**Target strain normal to the plane of Ti3Ta3Cu2Ru4 (P-3m1): scan over biaxial strain in the (0001) plane**

This search looked for the biaxial strain in the (0001) plane at which Ti3Ta3Cu2Ru4 (P-3m1) had a strain normal to the plane of -1.2 %, within 0.2 %. All runs used PET-OMAD-S in UPET. Runs could be carried out only at -2.4, -1.2, +1.2 and +2.4 %.

Starting at -1.2 %, the calculation returned 1.2 %. So far the value had been too high. It is established that a crystal that is stretched in a plane usually gets thinner across it, so +2.4 % was chosen for the next run, and it gave -2.1 %. From the last two runs, a linear estimate placed the target near +1.4 %. We used the closest available setting, +1.2 %, and obtained -1.1 %. With this result inside the tolerance, the search was complete after three runs.

The following table records every run, in the sequence in which it was done.

| strain (%) | normal strain (%) |
|---|---|
| -1.2 | 1.2 |
| 2.4 | -2.1 |
| 1.2 | -1.1 |